**Mean nearest-neighbour distance of MoSi2 (I4/mmm) as a function of thickness of a film with (001) faces: locating a target value**

Using VASP 6.6.1 with PBEsol, a series of runs is made to locate the thickness of a film with (001) faces at which the mean nearest-neighbour distance of MoSi2 (I4/mmm) matches 2.4778 Å to within 0.0040 Å. Runs may be carried out at 3.9, 7.8, 11.7 and 15.7 Å, and at no other settings.

A first calculation at 11.7 Å returns 2.5415 Å. This is above the target, and a single run does not show which way to move, so a second run is made at 7.8 Å. It gives 2.5207 Å. The last step went the right way but not far enough, so the next run is at 3.9 Å, further on. It gives 2.4793 Å. The result is within tolerance, which concludes the search.

The following table sets out all of the runs above, in the order in which they were performed.

```
thickness (Å)  mean nearest-neighbour distance (Å)
11.7                                        2.5415
7.8                                         2.5207
3.9                                         2.4793
```